For InAgO2 (R-3m), the biaxial strain in the (0001) plane giving a volume per atom of 15.84 Å³ within 0.07 Å³ is sought through PBE calculations in VASP. Within this study, simulations are restricted to 0, +1.5, +3 and +4.5 %.

Initially, at +1.5 %, the value is 15.69 Å³. At this stage the result is too low. It is known that stretching a crystal usually gives it more volume. The search therefore moves to +3 %, which yields 16.02 Å³. The search ends without a match. Results for +1.5 % and +3 %, which are adjacent settings, bracket the target of 15.84 Å³, but both fall outside the tolerance. Of the two, +1.5 % comes closest at 15.69 Å³. Linear interpolation places the target near +2.2 %.